We search 12 crystals of three elements for a band gap of 2.030 eV. The tolerance is 0.100 eV. Candidates are calculated one after the other with PBEsol in PySCF 2.15.1. Before these calculations, all structures had been relaxed with LDA.

For each candidate, the known mean atomic mass is given below.

```
candidate     structure  mean atomic mass (u)
ZnCuO2             P3m1                  40.2
TaWMo              Fmm2                 153.6
Zn5HgSe6           P3m1                  83.4
SiGeO4             Cmmm                  27.5
Ag3SbS3             R3c                  77.4
InAg2Sb            Pmm2                 113.1
NbWMo              Fmm2                 124.2
Li2MnO3            C2/m                  19.5
YScO3               R3c                  36.4
SnSiO4             Cmmm                  35.1
TbNiSb     half-Heusler                 113.1
GaInN2             P3m1                  53.1
```

Among crystals of three elements, those with a higher mean atomic mass mostly have a smaller band gap, according to earlier results. The search uses this trend. The first candidate is InAg2Sb. Its band gap comes out at 0.000 eV. Since the value is too low, we try GaInN2. Its mean atomic mass of 53.1 u is lower. The result is 0.375 eV. Since this is too low, a crystal with a lower mean atomic mass is taken next: Li2MnO3, with a mean atomic mass of 19.5 u, which gives 2.033 eV. The result for Li2MnO3 is 2.033 eV, within the tolerance. The search needed three runs.